The question was which of 15 crystals that contain aluminium came to a volume per atom of 22.44 Å³, within 0.20 Å³. Candidates were calculated one after the other with GFN1-xTB in tblite. Candidates, with their mean atomic mass already known:

| candidate | structure | mean atomic mass (u) |
|---|---|---|
| AlGa2P3 | Imm2 | 43.2 |
| AlInP2 | I-42d | 50.9 |
| Al4As3P | P3m1 | 45.5 |
| AlInAs2 | R3m | 72.9 |
| AlGa5As5P | P3m1 | 65.1 |
| Al2AsP | P2_13 | 40.0 |
| Al7As2P3N2 | Imm2 | 32.8 |
| Al2Ga3InP6 | C2 | 47.0 |
| Al3GaSbAs2P | Cm | 56.7 |
| Al4GaInP6 | P3m1 | 39.9 |
| Al2Ga2AsP3 | Amm2 | 45.2 |
| AlGa2As2P | P3m1 | 57.9 |
| GaAlP2 | F-43m | 39.7 |
| Al5GaAs3P3 | P31m | 43.5 |
| Al8As5P3 | R3m | 42.7 |

Among crystals that contain aluminium, a higher mean atomic mass had mostly gone with a larger volume per atom in earlier results. The search was steered by this.

First candidate: AlGa2P3. Its volume per atom came out as 22.10 Å³. The last result was below the target. Next was Al4As3P, chosen for its higher mean atomic mass of 45.5 u, and it gave 21.54 Å³. For Al4As3P, the result moved away from the target, against the expected trend. The mean atomic mass alone did not settle it. The search was continued. To bring the value up toward the target, a higher mean atomic mass was tried: AlInP2, at 50.9 u, which gave 23.74 Å³. Linear estimate from the last two results: target at a mean atomic mass of about 47.7 u. Closest remaining candidate was Al2Ga3InP6 (47.0 u). Result: 22.53 Å³. That matched the target of 22.44 Å³ within the tolerance, and the search among crystals stopped here.